### Identification of a crystal with a specified band gap among crystals of two elements

The task was to find which of 11 crystals of two elements has a band gap of 6.7 eV, within 0.2 eV. The band gap was calculated for one candidate at a time with B3LYP in VASP. Before these calculations, all structures were relaxed with PBEsol.

The mean atomic mass was known for each candidate in advance:

```
candidate,mean atomic mass (u)
GeO2 (P3_121),34.9
GaP (zinc blende),50.3
Ge3N4 (Fd-3m),39.1
SiGe3 (P3m1),61.5
SnO2 (P6_222),50.2
SnC (wurtzite),65.4
TiO2 (Pbcn),26.6
Al2O3 (R-3),20.4
Si3N4 (P31c),20.0
Na2O (antifluorite),20.7
TiO2 (I4_1/amd),26.6
```

Previous results for crystals of two elements had shown that a higher mean atomic mass was mostly accompanied by a smaller band gap, and the next pick was based on this.

1. GaP was calculated first. Its band gap came out at 2.8 eV.
2. Too low. The next candidate, Si3N4, had a lower mean atomic mass (20.0 u) and gave 6.7 eV.

The result met the target of 6.7 eV within the tolerance, so this was the crystal being sought.